## Finding the biaxial strain in its plane that gives TaSnSeS3 (single layer) a chosen film height

This section determines the biaxial strain in its plane that brings the film height of TaSnSeS3 (single layer) to 2.940 Å within 0.005 Å. The calculations use PBEsol in Quantum ESPRESSO. The calculations cover only the settings 0, +1, +2 and +4 %.

The first run, at 0 %, gives 2.982 Å. An extreme setting starts the search, and its result exceeds the target. This leaves candidates on one side only. Among them, +1 % comes next and gives 2.951 Å.

The direction is correct, yet the step falls short. The next run, at +2 %, lies further on and yields 2.924 Å. The target 2.940 Å falls between the results for +1 % and +2 %, which neighbour each other among the settings. Since neither result lies within the tolerance, the search ends with +1 % as the closest setting, at 2.951 Å. A straight line between the two results reaches the target near +1.4 %.